Which of the crystals of space group P3m1 has the wanted density

The target is a density of 4.6 g/cm³, within 0.1 g/cm³, and the candidates are 10 crystals of space group P3m1. Calculations with PBE+D3 in Quantum ESPRESSO 7.5 are run for one of them at a time.

The mean atomic mass is already known for each candidate, as listed below.

| candidate | mean atomic mass (u) |
|---|---|
| GaAlSb2 | 85 |
| Zn2SeS | 60 |
| ZnCd2Te3 | 112 |
| AlGaInP3 | 51 |
| AlGaInSb3 | 96 |
| Al4Te2SeS | 59 |
| AlInP2 | 51 |
| ZnCd2Se3 | 88 |
| Al2GaSb3 | 81 |
| ZnCd2S3 | 64 |

Earlier results for crystals of space group P3m1 show that those with a higher mean atomic mass mostly have a higher density, and this guides the choice. The first candidate is AlInP2, and its density comes out as 3.7 g/cm³. The value falls short, so we go to Al2GaSb3, whose mean atomic mass of 81 u is higher. We obtain 4.6 g/cm³. So this is the crystal in question, and no further candidates need to be checked.